Using biaxial strain in the (100) plane to steer Hg2SeS (P-4m2) toward a chosen maximum zone-centre phonon frequency without LO shift

At which biaxial strain in the (100) plane does the maximum zone-centre phonon frequency without LO shift of Hg2SeS (P-4m2) reach 258.3 cm⁻¹, within 1.0 cm⁻¹? We answer this with LDA calculations in VASP. We can only run the calculations at -3.6, -2.4, -1.2 and 0 %.

First setting: -2.4 %. Result: 250.8 cm⁻¹. Since the value is too low and one run cannot tell the direction, we also run at 0 %. The result is 237.5 cm⁻¹. A straight line through the last two runs reaches the target at about -3.8 %. The nearest available setting is -3.6 %, which gives 258.8 cm⁻¹. The value lies within the tolerance of the target, so no further runs are needed.